Using UPET with PET-OMat-S, we search for the biaxial strain in the (0001) plane at which the density of ZnCu6 (R-3m) equals 8.832 g/cm³ to within 0.030 g/cm³. We are restricted here to a fixed set of settings, namely -1.5, 0, +1.5 and +3 %.

The first run, at +1.5 %, gives 8.583 g/cm³. We know that stretching a crystal usually lowers its density. With the current value too low, this points to -1.5 % as the next setting, and the run there gives 8.899 g/cm³. Since the target falls between the values at -1.5 % and +1.5 %, the next run is at 0 %, between these two settings. We obtain 8.737 g/cm³. Since the neighbouring settings -1.5 % and 0 % give results on either side of the target of 8.832 g/cm³, and both fall outside the tolerance, the search cannot succeed with the settings available. The nearer result belongs to -1.5 %, at 8.899 g/cm³. Linear interpolation between the two suggests a setting of about -0.9 %.